Goal: among 12 germanium-doped crystals that contain nitrogen, one with a substitution energy of 0.75 eV, within 0.10 eV. I run MACE-MPA-0+D3(BJ) in MACE on the candidates one after the other. Here is the change in volume per atom of each candidate, as known from earlier work:

| candidate | crystal structure | defect | change in volume (%) |
|---|---|---|---|
| AlGaInN3 | Cm | Ge-doped, cell of 36 atoms | −1.69 |
| AlBN2 | P3m1 | Ge-doped, cell of 36 atoms | 3.35 |
| ScInN2 | R-3m | Ge-doped, +1.2% biaxial strain in the (0001) plane, cell of 28 atoms | 3.53 |
| Mg4Si3SnN8 | C2 | Ge-doped, cell of 32 atoms | 1.58 |
| Zn2GaNO2 | Cmc2_1 | Ge-doped, cell of 36 atoms | 0.38 |
| In3P2N | Pm | Ge-doped, cell of 24 atoms | 5.28 |
| Ga6AsN5 | P31m | Ge-doped, cell of 36 atoms | 0.18 |
| Ca2NCl | R-3m | Ge-doped, cell of 28 atoms | 6.22 |
| Si2N2O | Cmc2_1 | Ge-doped, cell of 30 atoms | 1.31 |
| GaInN2 | R3m | Ge-doped, cell of 28 atoms | −0.21 |
| Mg2SiSnN4 | C2 | Ge-doped, cell of 32 atoms | 1.46 |
| Al2Ga2P3N | C2 | Ge-doped, cell of 32 atoms | 4.32 |

I go by a trend among germanium-doped crystals that contain nitrogen: a larger change in volume per atom usually comes with a higher substitution energy. I started with Ge-doped Mg2SiSnN4 and got 2.36 eV. Too high. I moved to Ge-doped AlGaInN3, whose change in volume per atom is smaller (−1.69 %), and got −0.96 eV. The linear estimate from the last two results is a change in volume per atom of about −0.07 %. The closest remaining candidate is Ge-doped GaInN2, at −0.21 %, which gives 0.69 eV. This is within tolerance, so the search ends here after three runs.